Volume per atom of SiO2 (P4_2/mnm) as a function of share of Si replaced by Hf

Which share of Si replaced by Hf gives SiO2 (P4_2/mnm) a volume per atom of 12.706 Å³, to within 0.200 Å³? Calculations with SevenNet-l3i5 in SevenNet 0.13.0 are used to find out. Consider only 0, 25, 50, 75 and 100 %, since runs at any other setting are not possible here.

A first calculation at 75 % gives 11.483 Å³. The result falls short of the target. With only one run the direction is unknown, so we calculate at 50 % as well and obtain 10.392 Å³. The last step went the wrong way. The next run is therefore at 100 %, on the other side, and gives 12.722 Å³. The result is within the tolerance of the target value, so no further run is needed. The search took three runs. An interpolation between the calculated points places an exact 12.706 Å³ at roughly 99.7 %.

The complete sequence of runs is summarized below.

```
share replaced (%)  volume per atom (Å³)
75                                11.483
50                                10.392
100                               12.722
```